Using LDA in VASP 6.6.1, we calculate the minimum direct gap of one candidate after another from 16 crystals of 5 elements until one comes within 0.20 eV of 3.65 eV. The calculations use structures that had previously been relaxed with r2SCAN.

As a guide, the table below shows the mean atomic mass of each candidate, known beforehand.

| candidate | structure | mean atomic mass (u) |
|---|---|---|
| Al2GaInSbP3 | P1 | 57 |
| BaMgZrHfO6 | I-4 | 53 |
| BaSrZrGeO6 | F-43m | 48 |
| BaZrHfPbO6 | I-4 | 71 |
| CsRbPdIBr5 | Imm2 | 95 |
| Sr2Ca2BiSbO | I4mm | 86 |
| CaCu2SnSe3S | Cm | 69 |
| BaSrZrSnO6 | F-43m | 53 |
| CaMg2ZnCd2S6 | Cm | 48 |
| BaCaZrHfO6 | I-4 | 54 |
| BaSrZrHfO6 | F-43m | 59 |
| BaSrZrPbO6 | F-43m | 62 |
| CsRbPdBr5Cl | Imm2 | 84 |
| ZnCu2GeSe2S2 | Pmn2_1 | 61 |
| BaZrHfSnO6 | I-4 | 62 |
| Ba4Y2ScInSe10 | Cm | 93 |

Within crystals of 5 elements, earlier calculations suggest that a higher mean atomic mass usually comes with a smaller minimum direct gap. That tendency guides which candidate is tried next.

1. Starting with CsRbPdBr5Cl, we obtain a minimum direct gap of 0.53 eV.
2. That is too low, so the next candidate is a crystal with a lower mean atomic mass: BaMgZrHfO6, whose mean atomic mass is 53 u. It gives 3.78 eV.

This is the crystal that was sought, so the search stops after two runs.